### Finding the strain along [010] under uniaxial stress that gives Ga (Cmce) the wanted density

The question for Ga (Cmce) is which strain along [010] under uniaxial stress puts its density at 5.89 g/cm³, allowing 0.01 g/cm³ either way. We find out with PBEsol calculations in GPAW 26.7.0. The settings available for the runs were 0, +0.8, +1.6 and +2.4 %, and no others.

We start at +0.8 %, which gives 5.94 g/cm³. The value so far is too high. Since stretching a crystal usually lowers its density, the next setting should lie on the side that corrects this, so we try +1.6 %, which gives 5.91 g/cm³. The straight line through the last two points meets the target at roughly +2.13 %. At +2.4 %, the closest available setting, the result is 5.88 g/cm³. The result is within the tolerance, so the search is complete after three runs in total.